From a set of 14 crystals that contain silicon, a crystal with a formation energy of -0.78 eV/atom, allowing a deviation of 0.09 eV/atom, is to be found. Each candidate is calculated individually in GPAW 26.7.0 at the PBE+D3 level.

Earlier calculations provide the mean nearest-neighbour distance for each candidate. These values are collected below.

```
candidate         mean nearest-neighbour distance (Å)
SiS2 (CdI2 type)                                 2.32
SiAs2O7 (P6_3/m)                                 1.72
Li2ZnSiGeO6 (P2)                                 1.76
Si4SnC5 (I-4)                                    1.92
SiS2 (I-42d)                                     2.15
MgSiN2 (R3m)                                     1.79
CdSiN2 (R3m)                                     1.84
SiS2 (Ibam)                                      2.15
ZnSiN2 (P3m1)                                    1.79
SiS2 (P6_3/mmc)                                  2.37
ZnSiN2 (R3m)                                     1.79
SiP2O7 (P6_3/m)                                  1.56
SiGeSn2 (P-4m2)                                  2.64
Li2ZnSi2O6 (P2)                                  1.73
```

Candidates are selected using a trend found in earlier results for crystals that contain silicon: those with a larger mean nearest-neighbour distance mostly have a higher formation energy.

The search starts with SiS2 (CdI2 type), which gives -0.65 eV/atom. A smaller mean nearest-neighbour distance is sought in the next candidate because the last result lies above the target. This leads to SiS2 (I-42d), with 2.15 Å, which gives -0.72 eV/atom. This is within the tolerance around the target of -0.78 eV/atom, so this crystal is the one sought. The search is ended after two runs.